# Looking through crystals of space group R3 for the required band gap

This search covers 11 crystals of space group R3. The target is a band gap of 3.879 eV, with a tolerance of 0.070 eV, and I calculate the candidates singly with vdW-DF-cx in VASP 6.6.1. For the structures I used geometries previously relaxed with PBE.

For every candidate I already have the mean atomic mass, given in this table.

| candidate | mean atomic mass (u) |
|---|---|
| Mg2TiGeO6 | 26.51 |
| MgTi2ZnO6 | 28.14 |
| Mg2ZrGeO6 | 30.85 |
| Sc2AlGaO6 | 28.26 |
| Mg2SiGeO6 | 24.53 |
| Mg2GeSnO6 | 33.59 |
| NaLiTaNbO6 | 39.98 |
| AlGaIn2O6 | 42.23 |
| Mg2HfGeO6 | 39.57 |
| Li2TaNbO6 | 38.37 |
| Na2TaNbO6 | 41.58 |

Earlier results for crystals of space group R3 indicate that the band gap tends to be smaller when the mean atomic mass is higher, so I chose candidates with this in mind.

The first candidate is Na2TaNbO6, with a band gap of 2.644 eV.

The value is too low. So the next pick is Mg2ZrGeO6, whose mean atomic mass is lower, at 30.85 u. It gives 3.841 eV.

This crystal meets the target of 3.879 eV, and I stopped the search here.